This page tracks a search through 12 crystals of space group Amm2 that contain molybdenum for a Young's modulus of 172 GPa within 8 GPa, with each candidate calculated separately in MACE at the MACE-MPA-0 level.

From previous calculations we already know the volume per atom of each candidate. These values are listed here.

| candidate | volume per atom (Å³) |
|---|---|
| Li4Ru3MoP4 | 15.686 |
| TaCo3Ir3Mo | 13.521 |
| TaNbMo2P4 | 14.817 |
| W3MoC4 | 10.256 |
| Zr3Ru2MoSi3 | 16.291 |
| TiAl4Mo | 15.388 |
| FeCo2Mo3B3 | 10.174 |
| Ta2Co11NiMo2 | 11.889 |
| TaMoSi2Ge2 | 14.808 |
| PdWMoSi3 | 14.011 |
| V2Mo2Si5Ge3 | 13.775 |
| Ti3Al8Mo | 15.585 |

The choice is guided by a pattern seen in earlier results for crystals of space group Amm2 that contain molybdenum: a larger volume per atom mostly comes with a lower Young's modulus.

The search begins with Li4Ru3MoP4, at 81 GPa. Because the result is too low, we choose PdWMoSi3 next, whose volume per atom of 14.011 Å³ is smaller. Its value is 203 GPa. The linear estimate from the last two results is a volume per atom of about 14.437 Å³, so we take TaMoSi2Ge2, whose volume per atom of 14.808 Å³ is nearest among those left. It gives 315 GPa. The result for TaMoSi2Ge2 moved away from the target, against the rule of thumb, so the volume per atom is clearly not all that counts. The search continues. Because the result is too high, we choose Ti3Al8Mo next, whose volume per atom of 15.585 Å³ is larger. Its value is 175 GPa. This is the crystal we were looking for, so the search ends here, after four runs.